Searching crystals that contain nitrogen for a crystal with a wanted effective electron mass

We search 10 crystals that contain nitrogen for one with an effective electron mass of 0.27 mₑ (to within 0.02 mₑ), calculating candidates one by one with GLLB-SC in GPAW. Structural relaxation was done separately, with r2SCAN+rVV10. Earlier calculations provide the following band gaps for the candidates.

| candidate | band gap (eV) |
|---|---|
| BN (P6_3/mmc) | 6.365 |
| GaBN2 (P-62m) | 4.875 |
| Ga5BN6 (P-62m) | 3.409 |
| Ga2BN3 (Amm2) | 4.161 |
| Al3B4N7 (Cm) | 5.354 |
| AlB2N3 (Cm) | 4.391 |
| AlN (P6_3/mmc) | 4.161 |
| BN (P-6m2) | 7.252 |
| GaB2N3 (Amm2) | 5.990 |
| GaN (P6_3/mmc) | 3.061 |

In earlier results for crystals that contain nitrogen, candidates with a larger band gap were mostly those with a larger effective electron mass. This informs which one we try next. The first candidate is AlB2N3, with an effective electron mass of 1.08 mₑ. The value is above the target. The next candidate should have a smaller band gap. GaN has 3.061 eV, and it gives 0.22 mₑ. Fitting a straight line to the last two results gives a band gap near 3.138 eV. Running Ga5BN6, at 3.409 eV, yields 0.27 mₑ. The search ends here, since this crystal is the one that matches 0.27 mₑ.